The biaxial strain in the (11-20) plane is sought at which the minimum direct gap of SiO2 (P6_222) comes to 5.452 eV, to within 0.020 eV. Runs use PBE with GPAW 26.7.0. Calculations are available only at -2, -1, 0, +1 and +2 %.

The first run, at −2 %, gives 5.751 eV. A value above the target at the end of the range leaves only one direction open. The run with 0 % comes next and gives 5.642 eV. Continuing in the same direction, the run at +1 % gives 5.553 eV. Drawing a straight line through the last two runs puts the target near +2.1 %. The closest available setting is +2 %, which gives 5.439 eV. This satisfies the tolerance. No more settings are tried.